Among 12 films with (010) faces, which one has an ionisation energy of 4.180 eV, to within 0.100 eV? Candidates are calculated one after the other with PBE in Quantum ESPRESSO 7.5.

Earlier calculations provide the band gap for every candidate, as summarised in the following table.

\begin{tabular}{lrrr}
\hline
candidate & crystal structure & film & band gap (eV) \\
\hline
AlGa2As2N(010) & Imm2 & 3.8 Å & 0.73 \\
Sc2BiN3(010) & Immm & 4.8 Å & 1.72 \\
CaTi2O5(010) & Pmmn & 5.9 Å & 3.24 \\
AlIn2Cu3O6(010) & C2/m & 14.4 Å & 0.27 \\
AlH3(010) & Pnnm & 7.4 Å & 2.94 \\
KScBr4(010) & Cmmm & 21.2 Å & 2.40 \\
GaInAsP(010) & Pmc2\_1 & 14.3 Å & 0.72 \\
Sr2HfO4(010) & Pbam & 15.5 Å & 2.82 \\
MgZn2CdO4(010) & Cm & 5.1 Å & 1.50 \\
MgZn4CdO6(010) & Cm & 15.1 Å & 1.17 \\
Mg3Zn3Se5S(010) & Cm & 6.2 Å & 2.34 \\
Pb6Se5S(010) & C2/m & 13.1 Å & 0.95 \\
\hline
\end{tabular}

Previous calculations on films with (010) faces show a tendency for the ionisation energy to be higher when the band gap is larger. This tendency informs the choice of the next candidate.

For MgZn2CdO4(010), the first crystal considered, the calculation gives 5.766 eV. Being above the target, this result points to a crystal with a smaller band gap. AlIn2Cu3O6(010), whose band gap is 0.27 eV, gives 4.147 eV. The value agrees with the target of 4.180 eV within the tolerance, so this crystal is the one being looked for.